Using PBE in VASP, we determine the biaxial strain in the (001) plane at which ZrNbCN (P4/mmm) attains a mean nearest-neighbour distance of 2.2592 Å, to within 0.0005 Å. We compute this quantity only at -0.5, 0, +0.5 and +1 %.

A first calculation at 0 % gives 2.2559 Å. This is too low, and a single run does not show which way to go, so we add a second run at +0.5 %, which gives 2.2524 Å. Drawing a straight line through the two latest results places the target at about -0.47 %. At the nearest setting, -0.5 %, we find 2.2593 Å. With this value inside the tolerance around the target of 2.2592 Å, the search concludes.